**Screening crystals that contain aluminium for a target minimum direct gap**

Which of 11 crystals that contain aluminium has a minimum direct gap of 4.520 eV, to within 0.100 eV? To answer this, the minimum direct gap is calculated candidate by candidate with RPBE, using ABINIT. The structures used here were not relaxed in the present calculations but had previously been relaxed with PBEsol.

The candidates are listed below together with their mean atomic mass, which is known beforehand.

| candidate | structure | mean atomic mass (u) |
|---|---|---|
| Al3SbP2 | P3m1 | 44.11 |
| Al4As3P | Pm | 45.46 |
| Al2O3 | Cmc2_1 | 20.39 |
| Al2SbAs | P-4m2 | 62.66 |
| InAlN2 | R3m | 42.45 |
| Al4Sb3As | Cm | 68.52 |
| Al2O3 | R-3 | 20.39 |
| Al3InN4 | P3m1 | 31.47 |
| ScAlN2 | R3m | 24.99 |
| Al3SbAs2 | P3m1 | 58.76 |
| ZnAlInO4 | R3m | 38.74 |

The choice of candidate follows a trend seen in earlier results for crystals that contain aluminium: where the mean atomic mass is higher, the minimum direct gap is mostly smaller.

1. As the first candidate we take Al4As3P. Its minimum direct gap comes out at 1.775 eV.
2. Because the last result is too low, we move to Al2O3 (Cmc2_1), whose mean atomic mass of 20.39 u is lower. The calculation yields 4.479 eV.

With this value inside the tolerance, the crystal sought has been found, and the search ends after two runs.